Using r2SCAN in VASP 6.6.1, we calculate the formation energy of 8 crystals of space group I4/m that contain sulfur one after the other until one reaches −0.5046 eV/atom within 0.0400 eV/atom.

Before any calculation, we have the mean atomic mass of every candidate, as follows.

<table>
<tr><th>candidate</th><th>mean atomic mass (u)</th></tr>
<tr><td>In6TeSe2S12</td><td>64.7</td></tr>
<tr><td>In6Te2SeS12</td><td>67.0</td></tr>
<tr><td>Nb5S4</td><td>65.9</td></tr>
<tr><td>Ti5S4</td><td>40.8</td></tr>
<tr><td>Ag4TeS5</td><td>71.9</td></tr>
<tr><td>V5S4</td><td>42.6</td></tr>
<tr><td>Mg5TeS4</td><td>37.7</td></tr>
<tr><td>Sr2CuSO6</td><td>36.7</td></tr>
</table>

Within crystals of space group I4/m that contain sulfur, a crystal with a higher mean atomic mass mostly also has a higher formation energy, according to earlier results. The choice of the next candidate rests on this.

1. We take Sr2CuSO6 first and obtain a formation energy of −1.8771 eV/atom.
2. This result is too low, so we turn to a crystal with a higher mean atomic mass: Ag4TeS5, whose mean atomic mass is 71.9 u. It gives −0.0458 eV/atom.
3. The last two results, joined by a straight line, point to a mean atomic mass of about 63.1 u. Of the candidates left, In6TeSe2S12 (64.7 u) comes closest, and its calculation returns −0.4665 eV/atom.

This crystal matches the target −0.5046 eV/atom and ends the search after three runs.